### Search among indium-doped crystals for a target maximum gap near the Fermi level

PBEsol calculations in VASP are run one candidate at a time to find which of 12 indium-doped crystals has a maximum gap near the Fermi level of 1.19 eV, within 0.10 eV. Earlier calculations give the distance to the site's neighbours for each candidate, as listed below.

| candidate | crystal structure | defect | mean distance to neighbours (Å) |
|---|---|---|---|
| MgO | rock salt | In-doped, cell of 32 atoms | 2.25 |
| ZnGa2O4 | spinel | In-doped, cell of 28 atoms | 2.08 |
| Al5As4P | R3m | In-doped, cell of 30 atoms | 2.60 |
| CdTe | wurtzite | In-doped, cell of 36 atoms | 2.90 |
| Mg2Cd2Te3S | Pmm2 | In-doped, cell of 32 atoms | 2.89 |
| NaSn2BiO6 | R3 | In-doped, cell of 30 atoms | 2.18 |
| TiZnO3 | C2/m | In-doped, cell of 30 atoms | 2.17 |
| LiTaGeO5 | C2/c | In-doped, cell of 32 atoms | 2.03 |
| ZnSe | P6_3mc | In-doped, cell of 36 atoms | 2.68 |
| CaSiO3 | P-1 | In-doped, cell of 30 atoms | 2.01 |
| BaTiO3 | R3m | In-doped, cell of 35 atoms | 2.14 |
| ZrSn3O8 | Immm | In-doped, cell of 24 atoms | 2.15 |

Guiding the choice here is a trend from earlier results for indium-doped crystals, in which a larger distance to the site's neighbours mostly comes with a smaller maximum gap near the Fermi level.

1. Starting with In-doped ZrSn3O8, the maximum gap near the Fermi level comes out as 1.83 eV.
2. In-doped MgO follows, as its distance to the site's neighbours of 2.25 Å is larger and the last result was too high. The result is 3.41 eV.
3. Against the rule of thumb, In-doped MgO lies further from the target, which shows that distance to the site's neighbours alone does not decide. The search continues. In-doped Mg2Cd2Te3S follows, as its distance to the site's neighbours of 2.89 Å is larger and the last result was too high. The result is 0.97 eV.
4. Since the result is too low, In-doped ZnSe is chosen for its smaller distance to the site's neighbours (2.68 Å). It gives 0.97 eV.
5. Too low. Next comes In-doped Al5As4P, whose distance to the site's neighbours is smaller at 2.60 Å, and it gives 1.20 eV.

This matches the target of 1.19 eV within the tolerance, and after five runs the crystal sought has been found.